In this section, 13 crystals that contain phosphorus were searched for one with a mean nearest-neighbour distance of 2.538 Å to within 0.040 Å. The runs were made one after another with WC in Quantum ESPRESSO. The mean atomic mass of each candidate was already known and is listed in the following table.

```
candidate    structure  mean atomic mass (u)
B6P               R-3m                    14
CsK2P          Heusler                    61
P3N5              Imm2                    20
GaBAsP            Pmm2                    47
SnP               I4mm                    75
GaP        zinc blende                    50
LaAlP2            P3m1                    57
In2SbP           P-4m2                    96
GaAlP2           P-4m2                    40
In3Sb2P          I-4m2                   103
LuAlP2            P3m1                    66
InP           wurtzite                    73
Ga3SbP2          I-4m2                    65
```

For crystals that contain phosphorus, earlier work had found that the mean nearest-neighbour distance tended to be larger when the mean atomic mass was higher. This served as a guide in choosing candidates.

A first calculation, for In2SbP, gave a mean nearest-neighbour distance of 2.641 Å.

The result exceeded the target, and a candidate with a lower mean atomic mass was chosen, SnP at 75 u. This gave 2.624 Å.

The value lay above the target. The next candidate therefore had a lower mean atomic mass: InP, with 73 u, which gave 2.548 Å.

With this, the crystal in question had been found, and the search concluded.